The question is which of 10 crystals of space group Fm-3m that contain chlorine has a lattice parameter a of 10.23 Å, within 0.04 Å. The lattice parameter a is calculated with PBEsol in VASP, one candidate after the other.

For all candidates, the mean atomic mass is known in advance:

| candidate | mean atomic mass (u) |
|---|---|
| CsTlCl3 | 88.73 |
| Na2ReCl6 | 49.43 |
| ZrVCl6 | 44.36 |
| K2WCl6 | 52.75 |
| Cs2WCl6 | 73.60 |
| Cs2YCuCl6 | 63.10 |
| K2LaAgCl6 | 53.77 |
| Rb2WCl6 | 63.05 |
| Cs2LiLuCl6 | 66.04 |
| Rb2SnCl6 | 55.82 |

In earlier results for crystals of space group Fm-3m that contain chlorine, the mean atomic mass and the lattice parameter a mostly rise together. A higher mean atomic mass points to a larger lattice parameter a. This guides the search.

1. The first candidate is Na2ReCl6. Its lattice parameter a comes out as 9.56 Å.
2. This is too low. So a crystal with a higher mean atomic mass is next: Cs2LiLuCl6, with 66.04 u. It gives 10.29 Å.
3. A straight line through the last two results points to a mean atomic mass of about 64.67 u. So Cs2YCuCl6, with 63.10 u, is next. This gives 10.26 Å.

This is the one that was looked for. The search stops after three runs.